# Locating a crystal of required minimum direct gap among crystals of space group R3m that contain oxygen

Which of 10 crystals of space group R3m that contain oxygen has a minimum direct gap of 5.027 eV, within 0.100 eV? The minimum direct gap is calculated with r2SCAN in VASP 6.6.1, one candidate at a time. All calculations used structures previously relaxed with PBEsol.

Known mean atomic masses of the candidates:

| candidate | mean atomic mass (u) |
|---|---|
| Na2Li2SeO | 25.8 |
| Mg3AlGaO6 | 24.1 |
| LaH3C3O6 | 21.1 |
| MgGa2O4 | 32.5 |
| Al2O3 | 20.4 |
| ZnAlInO4 | 38.7 |
| TiSnPb2O6 | 67.7 |
| Ca2SeSO2 | 37.2 |
| K2BrClO6 | 29.0 |
| BaSrTi2O6 | 41.7 |

For crystals of space group R3m that contain oxygen, earlier results suggest that a higher mean atomic mass usually comes with a smaller minimum direct gap, so the choice follows that trend.

For BaSrTi2O6, chosen first, the result is 2.488 eV. The value is too low. Moving to a lower mean atomic mass, we calculate Al2O3, whose mean atomic mass is 20.4 u, and obtain 4.976 eV. Since this value is within the tolerance of the target, the crystal is the one sought, found after two runs.